The question is at which strain along [111] under uniaxial stress the volume per atom of TaCu3Se4 (P-43m) reaches 23.553 Å³, within 0.008 Å³. Calculations with PBE in VASP answer it. Calculations can be performed at -1.5, -1, -0.5 and 0 % and at no other setting.

The search starts at 0 %. The result is 23.608 Å³. The last result was too high. It follows from physics that stretching a crystal usually gives it more volume. The search accordingly proceeds to −1 %. The run gives 23.497 Å³. By a straight line through the last two points, the target lies near −0.50 %. −0.5 % is the nearest setting available. It yields 23.552 Å³. This lies within the tolerance. The search ends after three runs.